The aim is to find, among 9 crystals of space group P4/mmm that contain oxygen, one with a volume per atom of 16.620 Å³ within 0.200 Å³. Candidates are calculated one by one using PBE in VASP. The mean atomic mass of each candidate is already known and is listed below.

```
candidate   mean atomic mass (u)
Ca2ZnCdO4                   40.2
TiMnZn2O6                   33.0
Sr2NbRuO6                   46.5
Mg2SO                       24.2
Cs2LuTa2O8                  71.6
LaLu2YO6                    67.4
DyBi2BrO4                   90.5
Ba2ZrVO6                    51.3
Ce3HfO8                     60.6
```

Among crystals of space group P4/mmm that contain oxygen, a higher mean atomic mass has mostly gone with a larger volume per atom in earlier results. The search uses this to decide which candidate to try. For the first candidate, Cs2LuTa2O8, the result is 17.726 Å³. Too high. The next choice is Ce3HfO8, whose mean atomic mass of 60.6 u is lower, and it yields 12.876 Å³. Drawing a straight line through the two most recent results points to a mean atomic mass near 69.1 u. We therefore try LaLu2YO6 (67.4 u) and obtain 14.829 Å³. The search ends here without a match. On the basis of the results so far and the rule guiding the search, the wanted crystal should have a mean atomic mass between 67.4 u and 71.6 u, but none of the candidates not yet calculated falls in that range. The closest result was that of Cs2LuTa2O8, at 17.726 Å³.